Determination of the biaxial strain in the (001) plane at which K2SnPbO3 (C2) reaches a specified density

At which biaxial strain in the (001) plane does the density of K2SnPbO3 (C2) come to 5.06 g/cm³, to within 0.01 g/cm³? Calculations with PBEsol in VASP are used to answer this. Calculations are available only at the following settings: -1, 0, +1 and +2 %.

The first run, at 0 %, gives 5.13 g/cm³. So far the result is too high. It is known that stretching a crystal usually lowers its density. The search therefore moves to +2 %, which yields 4.99 g/cm³. Linear estimation from the two latest results suggests a setting of about +1.0 %. The nearest one available, +1 %, returns 5.06 g/cm³. With this result inside the tolerance, the search is complete after three runs.